### Finding the pressure that gives ScAs (rock salt) the lattice parameter a we want

At what pressure does the lattice parameter a of ScAs (rock salt) reach 5.418 Å, to within 0.010 Å? In this example we answer that question with PET-OMAD-S calculations in UPET. Each calculation has to use one of the settings listed here: 0, 5, 10 and 15 GPa.

A first run at 15 GPa returns 5.179 Å.

With the value currently too low, we can use the fact that pressure usually shortens the lattice parameters. This points us to 5 GPa, which gives 5.320 Å.

Using a linear estimate based on the last two runs, the target should lie at about -2.0 GPa. We try 0 GPa, the nearest available setting, which gives 5.412 Å.

That is close enough to the target of 5.418 Å, and we can stop.

The runs discussed above are collected in the table below, in the order in which they were carried out.

```
pressure (GPa)  a (Å)
15              5.179
5               5.320
0               5.412
```